To find the pressure that gives Au (fcc) a volume per atom of 17.80 Å³ (within 0.05 Å³), I ran a series of r2SCAN calculations in GPAW. Runs can be set up at 0, 3, 6 and 12 GPa, but not at any setting other than these.

I started at 12 GPa, which gives 16.71 Å³. So far the result is too low, and because pressure lowers the volume per atom, the search moves to 6 GPa. That run gives 17.20 Å³. A linear estimate based on the last two runs suggests -1.3 GPa. The closest setting is 0 GPa, and the calculation there gives 17.81 Å³. That is within tolerance of the target, so the search stops here.